The aim is to find, among 13 crystals that contain aluminium, a crystal whose band gap is 0.863 eV within 0.100 eV. Each candidate is calculated in turn with PBEsol in FLEUR. Geometries come from a prior relaxation with HSE06.

Known for all candidates is the mean atomic mass, listed here:

| candidate | structure | mean atomic mass (u) |
|---|---|---|
| AlCd2AgTe4 | I-42m | 108.8 |
| AlAuS2 | I-42d | 72.0 |
| AlCuO2 | R-3m | 30.6 |
| LaLuAl2O6 | P4/mmm | 46.4 |
| ZnAlGaSiAs4 | I-4 | 61.2 |
| La2ScAlO6 | C2/m | 44.6 |
| NbAlO4 | P2_12_12 | 30.6 |
| Al2CuAgTe4 | I-4 | 92.0 |
| LaLuAl2O6 | P-3m1 | 46.4 |
| LiAlTe2 | P3m1 | 72.3 |
| ZnAl2SiAs4 | I-42m | 55.9 |
| AlAuTe2 | I-42d | 119.8 |
| AlGa2Cu3S6 | C2/m | 45.8 |

Earlier results for crystals that contain aluminium link mean atomic mass and band gap: where the mean atomic mass is higher, the band gap is mostly smaller. This rule guides the search.

The search starts with AlAuTe2, which gives 0.236 eV.

That lies below the target. Choosing a lower mean atomic mass leads to AlCd2AgTe4, at 108.8 u, which gives 0.794 eV.

This crystal is the one that was looked for, so the search ends here.